The task is to find the biaxial strain in the (001) plane at which the median optical transition energy of Ba3In2O6 (I4/mmm) reaches 8.47 eV, within 0.02 eV. This is determined by calculations with r2SCAN in VASP. Settings other than -2.4, -1.6, -0.8 and 0 % cannot be run.

The search starts at 0 %, with a result of 8.04 eV.

Starting from an end setting gave a result that is too low. The search therefore proceeds in the one direction left open, to −0.8 %, where the result is 8.20 eV.

A straight line through the last two runs reaches the target at about −2.15 %. The nearest available setting is −2.4 %, which gives 8.48 eV.

The deviation from the target is within the tolerance, which ends the search.